# Identifying a crystal with a target work function among films that contain arsenic

We sought, among 10 films that contain arsenic, a crystal with a work function of 4.879 eV to within 0.030 eV. Candidates were calculated one after another with PBEsol using VASP.

The following table gives the mean nearest-neighbour distance of the candidates, taken from earlier calculations.

| candidate | crystal structure | film | mean nearest-neighbour distance (Å) |
|---|---|---|---|
| AlAs(001) | rock salt | 13.1 Å | 2.582 |
| NiRhAs(100) | P4/nmm | 3.6 Å | 2.389 |
| B7As5N2(110) | – | 12 Å, N at the surface | 1.865 |
| LiRh2As(110) | Heusler | 4.1 Å | 2.518 |
| Na2CdFeAs2(001) | P-4m2 | 14.4 Å | 2.773 |
| AuAsTe2(11-20) | P3m1 | 9.4 Å | 2.621 |
| Al2SbAs(010) | Cm | 7.9 Å | 2.592 |
| GaIn2Sb2As(010) | Imm2 | 13.3 Å | 2.622 |
| InAs(001) | rock salt | 16.9 Å | 2.789 |
| ZnPtAs2(11-20) | R3m | 6.0 Å | 2.413 |

For films that contain arsenic, earlier results indicate that the work function is mostly smaller where the mean nearest-neighbour distance is larger. The search made use of this relation. The calculation for InAs(001), taken first, gives 4.585 eV. To raise the result, we selected a crystal with a smaller mean nearest-neighbour distance: AuAsTe2(11-20), at 2.621 Å. Its calculation yields 4.535 eV. The outcome for AuAsTe2(11-20) does not follow the rule of thumb, suggesting that the mean nearest-neighbour distance accounts for only part of the variation. Since the result is too low, LiRh2As(110), whose mean nearest-neighbour distance is smaller at 2.518 Å, was calculated next, giving 4.235 eV. The result for LiRh2As(110) runs counter to the rule of thumb, and the mean nearest-neighbour distance therefore cannot be the only consideration. Since the result is too low, NiRhAs(100), whose mean nearest-neighbour distance is smaller at 2.389 Å, was calculated next, giving 4.882 eV. The result lies within the tolerance, and this crystal is therefore the one sought.